Calculations with PET-OMat-S in UPET are used to identify which of 12 crystals that contain indium reaches a shear modulus of 104 GPa, within 3 GPa, by taking the candidates one at a time.

Before the search begins, it helps to recall the volume per atom of each candidate, which earlier calculations have already provided. These values are given in the following table.

| candidate | structure | volume per atom (Å³) |
|---|---|---|
| InTlAsP | Pmm2 | 29.18 |
| YSc3AlInN6 | Cm | 11.94 |
| In2CoCu | Heusler | 16.08 |
| K2InAuI6 | P4/mmm | 42.06 |
| Mn2In2N3Cl3 | P-6m2 | 16.84 |
| InP | rock salt | 21.22 |
| AlGaInP3 | P3m1 | 22.66 |
| InB4P5 | Cm | 13.89 |
| InNiAu2 | P4/mmm | 16.88 |
| Al2InNi | P2/m | 16.76 |
| Al2GaInAsP3 | Pmm2 | 22.81 |
| In8CdHgSb8Se2 | Cm | 35.48 |

For crystals that contain indium, earlier results suggest that the volume per atom and the shear modulus tend to move in opposite directions: a larger volume per atom mostly comes with a lower shear modulus. This guides the choice of candidates.

1. We start with InP, for which the calculation gives 35 GPa.
2. Since the value lies below the target, we turn to a crystal with a smaller volume per atom, namely InB4P5 with 13.89 Å³, and obtain 95 GPa.
3. Drawing a straight line through the two latest results, we expect the target near a volume per atom of 12.79 Å³. The closest remaining candidate is YSc3AlInN6 (11.94 Å³), which yields 105 GPa.

With that, the search is over, since this crystal matches the target within the tolerance after three runs.